From 9 crystals that contain lithium, a crystal is to be identified whose minimum direct gap is 4.43 eV, within 0.10 eV. The minimum direct gap is obtained one candidate at a time from HSE06 calculations in VASP. Prior to the calculations, each crystal structure had been relaxed with r2SCAN.

The candidates are listed below together with their known mean atomic mass.

| candidate | structure | mean atomic mass (u) |
|---|---|---|
| LiZnN | half-Heusler | 28.78 |
| Li2ScAsS4 | C2/m | 32.75 |
| LiMg2InS4 | I-42m | 37.33 |
| Li3Cu5O4 | C2 | 33.55 |
| LiYTi2O6 | Pmn2_1 | 28.76 |
| Li2TiTeO6 | R3 | 28.53 |
| LiTi2AlO6 | Pmm2 | 22.57 |
| LiTa2AgS6 | R3 | 66.91 |
| LiTaCu2Te4 | P-42m | 103.17 |

Among crystals that contain lithium, the minimum direct gap has in earlier results mostly fallen as the mean atomic mass rises, and the search is guided accordingly.

The first crystal calculated is LiTa2AgS6, with a result of 1.71 eV.

As the value falls short of the target, the next candidate should have a lower mean atomic mass. This is LiTi2AlO6, at 22.57 u, which gives 4.66 eV.

The last two results, joined by a straight line, point to a mean atomic mass of about 26.03 u. The nearest candidate left is Li2TiTeO6 (28.53 u), which gives 4.40 eV.

This crystal therefore satisfies the condition, and the search ends after three runs.